Finding the pressure that gives Pb6SeS5 (C2/m) a target minimum direct gap

Which pressure brings the minimum direct gap of Pb6SeS5 (C2/m) to 0.363 eV, within 0.010 eV? The answer is sought with PBE in Quantum ESPRESSO 7.5. All structures were taken after a relaxation with r2SCAN. Calculations are available only at the following settings: 0, 1, 2 and 4 GPa.

Starting at 2 GPa, the run gives 0.307 eV. The value is below the target, but the direction is not yet known, so we try 4 GPa. This gives 0.195 eV.

The linear estimate from the last two runs is about 1.0 GPa. We take 1 GPa, the nearest setting available, and obtain 0.364 eV. This lies within the tolerance of the target, so the search ends after three runs.

For reference, the runs are repeated below in the sequence in which they were performed.

| pressure (GPa) | minimum direct gap (eV) |
|---|---|
| 2 | 0.307 |
| 4 | 0.195 |
| 1 | 0.364 |